This search covers 11 crystals of space group P6/mmm. We seek a density of 7.17 g/cm³ within 0.30 g/cm³. Each candidate is calculated in turn with LDA in VASP 6.6.1.

For each candidate, the known mean atomic mass is given below.

| candidate | mean atomic mass (u) |
|---|---|
| MgTi2 | 40.0 |
| Ca | 40.1 |
| NbB2 | 38.2 |
| SiTe | 77.8 |
| CrB2 | 24.5 |
| Li2Pt | 69.7 |
| BaSn5 | 121.8 |
| SrAg5 | 104.5 |
| Be | 9.0 |
| Y | 88.9 |
| P | 31.0 |

The choice follows a trend from earlier results for crystals of space group P6/mmm: where the mean atomic mass is higher, the density is mostly higher.

We start with CrB2. It gives 5.67 g/cm³. Below the target, the search moves to a higher mean atomic mass and takes MgTi2 (40.0 u). This gives 3.95 g/cm³. The result for MgTi2 moved away from the target, against the rule of thumb. So mean atomic mass is not all that counts. The search goes on. Since the value is too low, we try Y. Its mean atomic mass of 88.9 u is higher. The result is 5.00 g/cm³. Since the value is too low, we try BaSn5. Its mean atomic mass of 121.8 u is higher. The result is 7.15 g/cm³. The result is close enough to 7.17 g/cm³, so this is the crystal looked for.